**Locating the biaxial strain in the (0001) plane at which Hf3V3Al6C10 (P-3m1) attains a given mean nearest-neighbour distance**

The task is to find the biaxial strain in the (0001) plane that brings the mean nearest-neighbour distance of Hf3V3Al6C10 (P-3m1) to 2.0428 Å within 0.0010 Å. To this end, calculations were performed with PBEsol in Quantum ESPRESSO 7.5. Runs are possible at -2.25, -1.5, -0.75 and 0 % and at no other settings.

The initial run was made at 0 % and produced 2.0615 Å.
Because stretching a crystal usually moves its atoms apart, a value that is too high indicates which side of the range to pursue. The run at -0.75 % was chosen on that basis and yields 2.0529 Å.
A straight line through the last two runs reaches the target at about -1.63 %. The nearest available setting is -1.5 %, which gave 2.0431 Å.
The result is within the tolerance, so no further runs are required.